The goal is the pressure at which FeCo2Ge (Heusler) has a volume per atom of 11.300 Å³, to within 0.030 Å³. Each run uses PBE in GPAW. Runs are possible only at 0, 2.5, 5, 7.5 and 10 GPa.

We start at 0 GPa and get 11.863 Å³.

So far the result is too high. We know that pressure lowers the volume per atom. That points to 2.5 GPa, which gives 11.709 Å³.

Assuming a straight line through the last two runs, the target falls at about 9.1 GPa. The nearest setting, 10 GPa, gives 11.308 Å³.

That is within the tolerance, so no further run is needed. Total: three runs.